Finding the biaxial strain in the (10-10) plane that gives AlGaCu2O4 (P-3m1) its wanted band gap

At which biaxial strain in the (10-10) plane does the band gap of AlGaCu2O4 (P-3m1) reach 1.20 eV, within 0.02 eV? Calculations with optB86b-vdW in VASP answer this. The crystal structures come from an earlier relaxation with PBEsol. Only the settings 0, +1.2, +2.4 and +3.6 % are available for a run, and the search stays within them.

We start at +1.2 % and obtain 1.33 eV. The value is too high, but one run cannot tell us the direction. So we try 0 % and obtain 1.47 eV. From a straight line through the last two points, the target lies at about +2.3 %. The nearest setting, +2.4 %, gives 1.19 eV. With this value inside the tolerance, no further run is needed.